# How the strain along [010] under uniaxial stress must be set to reach the wanted volume per atom in NiCu5Sn2 (Pmm2)

Which strain along [010] under uniaxial stress gives NiCu5Sn2 (Pmm2) a volume per atom of 14.13 Å³, within 0.01 Å³? Runs with SevenNet-0 in SevenNet 0.13.0 settle this. Restrict the search to -1.6, -0.8, 0, +0.8 and +1.6 %, since these are the only settings at which runs can be carried out.

Starting at −0.8 %, the calculation gives 14.05 Å³.

At present the value is too low. It is known that stretching a crystal usually gives it more volume, so the search moves to 0 %. This gives 14.08 Å³.

Linearly, the target would lie at about +1.33 %. The closest setting available is +1.6 %. It gives 14.13 Å³.

This falls within the tolerance, which ends the search.